The aim is to find, among 9 crystals of four elements, a crystal whose effective hole mass is 0.4 mₑ within 0.1 mₑ. Each candidate is calculated in turn with LDA in the unnamed code.

Earlier calculations give the band gap of each candidate, as listed below.

```json
[
  {"candidate": "BaTi2SnO7", "structure": "Imma", "band gap (eV)": 1.143},
  {"candidate": "Ti2Pt2SiGe", "structure": "P-4m2", "band gap (eV)": 0.866},
  {"candidate": "Y3GaInN5", "structure": "R3m", "band gap (eV)": 1.181},
  {"candidate": "MgAl2SnO6", "structure": "R32", "band gap (eV)": 1.699},
  {"candidate": "Ga2In3As2P3", "structure": "Imm2", "band gap (eV)": 0.361},
  {"candidate": "Sc6GaInN8", "structure": "Immm", "band gap (eV)": 0.489},
  {"candidate": "MgZn3Pb2Se6", "structure": "P31m", "band gap (eV)": 0.481},
  {"candidate": "NaLaZr2O6", "structure": "Cm", "band gap (eV)": 3.337},
  {"candidate": "SrAl2SnO6", "structure": "I-42m", "band gap (eV)": 1.026}
]
```

For crystals of four elements, earlier results show that the effective hole mass is mostly larger when the band gap is larger, so the next candidate is chosen with that in mind.

Calculated first, BaTi2SnO7 gives an effective hole mass of 0.6 mₑ. The result is too high. Next is Sc6GaInN8, whose band gap is smaller at 0.489 eV, and it gives 0.3 mₑ. It is therefore the crystal that was sought, and no further candidates need checking.